At which biaxial strain in the (001) plane does the in-plane stress of Cu4AgAs3S4 (Pm) reach 0.583 GPa, within 0.100 GPa? Calculations with PBE in GPAW answer this question. Only the following settings are available for the runs: -1.5, -0.75, +0.75 and +1.5 %.

With the first setting, +1.5 %, the value is 1.264 GPa. It is known that more stretching needs more tensile stress. As the current value is too high, the next setting is +0.75 %, and it gives 0.640 GPa. That is close enough to 0.583 GPa, so the search stops after two runs.